The question addressed is which of 10 crystals that contain zinc has a transverse speed of sound of 1.55 km/s, within 0.06 km/s. The transverse speed of sound is calculated one candidate at a time with PBE in the unnamed code. Below, the candidates are listed together with their volume per atom, known from earlier calculations.

```
candidate     structure  volume per atom (Å³)
Cs2LaYZn2Te6       C2/m                 39.04
Zn3TeS2            P3m1                 23.12
ZnO           rock salt                 10.15
ZnHg2Te2S            Cm                 30.72
Mg2ZnCdO4            Cm                 13.31
ZnAlGaSe4           I-4                 24.96
ZnBe3Se4          P-43m                 18.82
MgZnSi4O10         Amm2                  9.84
MgZnSe2          P4/mmm                 20.16
MnZnS2               Cm                 20.58
```

Among crystals that contain zinc, a larger volume per atom has mostly been found together with a lower transverse speed of sound in earlier results. The choice of the next candidate is guided by this. A first calculation was made for ZnAlGaSe4, giving 2.29 km/s. The last result lies above the target, which points to a crystal with a larger volume per atom. ZnHg2Te2S, at 30.72 Å³, produces 1.56 km/s. Since this crystal meets the target, it is taken as the result of the search, which required two runs.